# Screening of crystals of space group R-3m for a chosen effective electron mass

The question here is which of 10 crystals of space group R-3m has an effective electron mass of 0.322 mₑ, within 0.010 mₑ. I calculated the effective electron mass for one candidate at a time with r2SCAN in the unnamed plane-wave code.

The table below lists the minimum direct gap of each candidate, taken from earlier calculations.

| candidate | minimum direct gap (eV) |
|---|---|
| LiScO2 | 4.412 |
| YGaN2 | 2.370 |
| Na2HCl | 4.698 |
| Sr3V2O8 | 4.253 |
| Sr3Ta2O8 | 4.894 |
| Sr3Nb2O8 | 5.010 |
| YSc2Al2N5 | 1.839 |
| Sc3BN4 | 1.769 |
| Ge5SnN8 | 1.807 |
| Zr3Ge3N8 | 1.924 |

The choice was guided by earlier results for crystals of space group R-3m, in which a larger minimum direct gap mostly came with a larger effective electron mass.

A first calculation for Sr3Ta2O8 gave 0.438 mₑ. With the result too high, a smaller minimum direct gap was called for, and LiScO2 (4.412 eV) came next, giving 0.598 mₑ. Against expectation, LiScO2 moved the value away from the target, and the minimum direct gap is therefore not the whole story. To bring the value down, I chose Sr3V2O8, whose minimum direct gap is smaller at 4.253 eV. Its result was 2.191 mₑ. Contrary to the rule, Sr3V2O8 took the value further from the target, which shows that the minimum direct gap alone does not decide. To bring the value down, I chose Sc3BN4, whose minimum direct gap is smaller at 1.769 eV. Its result was 0.319 mₑ. Its value matches the target of 0.322 mₑ within the tolerance, so this is the crystal I was looking for.